The maximum gap near the Fermi level of In2Ge2O7 (C2/m) as a function of share of Ge replaced by Si, and where it meets the target

To see at which share of Ge replaced by Si In2Ge2O7 (C2/m) attains a maximum gap near the Fermi level of 2.10 eV, within 0.01 eV, we run a sequence of calculations with PBEsol in the unnamed plane-wave code. It is worth stating the constraint explicitly: the only settings available for runs are 0, 10, 16.67 and 25 %.

Starting at 16.67 %, we find 2.17 eV. The result lies above the target, and one run alone does not tell us the direction. At 10 % we get 2.10 eV. With this the target of 2.10 eV is reached within the tolerance, and the search ends after two runs.